The search covers 14 crystals that contain gallium. The goal is a minimum direct gap within 0.2 eV of 2.6 eV, computed with G0W0@PBE in VASP 6.6.1 for one candidate after another. Structure relaxation had been done beforehand with PBE. Known values of mean atomic mass for all candidates:

| candidate | structure | mean atomic mass (u) |
|---|---|---|
| GaInBN3 | P3m1 | 39.6 |
| AlGaO3 | R3c | 28.9 |
| Ga2AsP | P3m1 | 61.3 |
| Ga4As3P | P3m1 | 66.8 |
| Al2GaSb3 | P3m1 | 81.5 |
| AlGa3As2P2 | Pmm2 | 56.0 |
| Ga6AsP5 | Pmm2 | 54.0 |
| AlGa2N3 | P3m1 | 34.7 |
| AlGaCu2O4 | P2/m | 36.0 |
| Na2GaCoO4 | P-3m1 | 29.8 |
| Al5GaN6 | R3 | 24.1 |
| Ga5InAs3P3 | P3m1 | 65.1 |
| AlGaBN3 | P3m1 | 24.9 |
| Ga4P3N | P-4m2 | 48.2 |

In earlier results on crystals that contain gallium, the minimum direct gap was mostly smaller for those with a higher mean atomic mass. This trend guides the choice.

The search starts with Ga4As3P, which yields 1.2 eV.

Since the value falls short of the target, we pick Ga4P3N, with a lower mean atomic mass of 48.2 u. Its result is 1.0 eV.

The result for Ga4P3N moved away from the target, against the rule of thumb, so the mean atomic mass is not all that counts. The search continues. To raise the value, the next choice has a lower mean atomic mass: AlGaO3, with 28.9 u, giving 5.8 eV.

The last two results, joined by a straight line, point to a mean atomic mass of roughly 41.8 u. Among those left, GaInBN3 is closest at 39.6 u, and its result is 1.5 eV.

A straight line through the two latest results reaches the target at a mean atomic mass near 36.9 u. AlGaCu2O4 has the closest mean atomic mass of the remaining crystals, 36.0 u, and yields 2.5 eV.

With this result, the crystal fits the target of 2.6 eV, and no further candidates are needed. The search took five runs.